Calculations with GLLB-SC, run in GPAW, are made one candidate at a time to find which of 15 crystals of space group Pm reaches a minimum direct gap of 0.936 eV, within 0.050 eV. Before these calculations, all structures were relaxed with rev-vdW-DF2. For every candidate, the mean atomic mass is known in advance and given below.

```
candidate,mean atomic mass (u)
W2Mo2Te5S3,107.8
Ge4Se3S,69.9
Sn2BiSb3Te8,130.9
W3MoSe3S5,87.1
GeSnTeSe,99.5
Ge3SnAsS2Cl,63.9
Mo4Te7Se,113.0
Ge2Pb2TeSe3,115.5
Ge3SnTeSe3,87.6
Ge8Te4Se3S,85.0
AlB3N4,14.4
Ge2BiSb3Te8,124.3
W4Te7S,138.4
Ge4Te3S,88.2
W2Mo2TeSe7,103.3
```

The choice here is guided by earlier results for crystals of space group Pm: a higher mean atomic mass mostly comes with a smaller minimum direct gap.

We start with W3MoSe3S5, which gives 1.771 eV. To bring the value down, the search moves to a higher mean atomic mass. With 107.8 u, W2Mo2Te5S3 is chosen, and it gives 0.386 eV. A linear estimate based on the last two results points to a mean atomic mass of about 99.6 u, and GeSnTeSe, the nearest remaining candidate at 99.5 u, yields 0.938 eV. The result is close enough to 0.936 eV, so this crystal is the one the search was looking for.